## Picking one of the crystals that contain fluorine by its band gap

Among 11 crystals that contain fluorine, I looked for one with a band gap of 2.7 eV to within 0.2 eV. The calculations were done with LDA in the unnamed plane-wave code, one candidate at a time.

We already know the mean atomic mass of all the candidates. They are listed here:

| candidate | structure | mean atomic mass (u) |
|---|---|---|
| InF | zinc blende | 67 |
| TlF | Pbcm | 112 |
| PbF2 | fluorite | 82 |
| MgF2 | rutile | 21 |
| BaF2 | Pnma | 58 |
| MgF2 | Pa-3 | 21 |
| ScOF | P2_1/c | 27 |
| NiF2 | rutile | 32 |
| ScF3 | Pm-3m | 25 |
| NaF | CsCl type | 21 |
| NaHF2 | R-3m | 15 |

For crystals that contain fluorine, earlier results suggest that the mean atomic mass and the band gap mostly move in opposite directions: a higher mean atomic mass tends to mean a smaller band gap. I chose the candidates with this in mind.

The first candidate was PbF2, with a band gap of 4.2 eV. That is too high, so the next candidate has a higher mean atomic mass: TlF, with 112 u. It gave 2.8 eV. That matches the target of 2.7 eV within the tolerance, so this is the crystal I was looking for. It took two runs to find it.